## Strain along [110] under uniaxial stress required for a target volume per atom of Sc2PCl3 (P4/mmm)

Calculations with PBEsol in Quantum ESPRESSO 7.5 determine the strain along [110] under uniaxial stress at which the volume per atom of Sc2PCl3 (P4/mmm) comes to 21.698 Å³, within 0.030 Å³. Settings other than -1.5, 0, +1.5 and +3 % are not available.

The search begins at 0 %, giving 21.861 Å³.

The value so far is too high. Since stretching a crystal usually gives it more volume, the next setting is -1.5 %, which gives 21.681 Å³. The target 21.698 Å³ is met within the tolerance, which ends the search after two runs.